For Y2O3 (R-3c), the share of Y replaced by Ga is adjusted until the formation energy comes to -1.9585 eV/atom, within 0.0800 eV/atom. The formation energy is calculated with PBEsol in VASP 6.6.1. Runs are available only at 0, 25, 50, 75 and 100 %.

Run one is at 0 % and gives -3.6505 eV/atom. The starting setting was the most extreme one available. Its value fell short of the target. Settings on the far side do not exist, so the search moved the other way. With 25 %, the value is -3.1738 eV/atom. A linear estimate from the last two runs puts the target near 89 %. The closest setting is 100 %, which gives -1.9579 eV/atom. The target of -1.9585 eV/atom is reached within the tolerance. The search ends here after three runs.